Among 13 crystals of space group Pm-3m that contain oxygen, I look for one with a transverse speed of sound of 5.134 km/s, within 0.100 km/s, calculating one candidate at a time with r2SCAN in VASP 6.6.1. I start from the known mean atomic mass of the candidates, listed here.

| candidate | mean atomic mass (u) |
|---|---|
| Sr3MgO4 | 43.9 |
| Mg3CuO4 | 25.1 |
| Sr3PbO | 97.2 |
| WO | 99.9 |
| MgCd3O4 | 53.2 |
| Ba3PbO | 127.0 |
| Ca3GeO | 41.8 |
| SrMg3O4 | 28.1 |
| Ba3GeO | 100.1 |
| Ca3PbO | 68.7 |
| NbO | 54.5 |
| Mg3CdO4 | 31.2 |
| Na3AgO | 38.6 |

For crystals of space group Pm-3m that contain oxygen, earlier results show the transverse speed of sound mostly falling as the mean atomic mass rises. I use this to pick the next candidate.

1. The first candidate is SrMg3O4, with a transverse speed of sound of 4.903 km/s.
2. The result falls short, so a crystal with a lower mean atomic mass comes next. For Mg3CuO4 (25.1 u) I get 5.064 km/s.

This meets the target 5.134 km/s within the tolerance, and the search ends with this crystal.